## Screening crystals that contain niobium by formation energy

This search runs through 12 crystals that contain niobium one by one. It stops at a formation energy of -3.13 eV/atom, within 0.10 eV/atom. All calculations use PBEsol in the unnamed code.

Known values of the mean nearest-neighbour distance, from earlier calculations, are as follows:

```
candidate,structure,mean nearest-neighbour distance (Å)
ScNbO4,P2/c,1.94
NbAgN2,R-3m,2.07
NbAlWC,P6_3mc,2.29
TaNbW2,Heusler,2.78
LaNbO4,C2/m,1.99
TiTa8NbMo2,P-1,2.75
Nb2NiO6,P-1,1.84
Ti3NbMn4,Fmmm,2.56
Ba2NbFeO6,P4/mmm,2.13
Nb2VWO8,Pm,1.97
Nb5V4W,P4/mmm,2.72
Nb2VCN2,P-6m2,2.15
```

Among crystals that contain niobium, a larger mean nearest-neighbour distance mostly goes with a higher formation energy. Earlier results show this. The choice of candidate follows it.

1. The opening candidate, Ba2NbFeO6, yields -2.59 eV/atom.
2. The result is too high. Next is LaNbO4, with a smaller mean nearest-neighbour distance (1.99 Å). It gives -3.08 eV/atom.

This is the crystal sought. The search ends after two runs.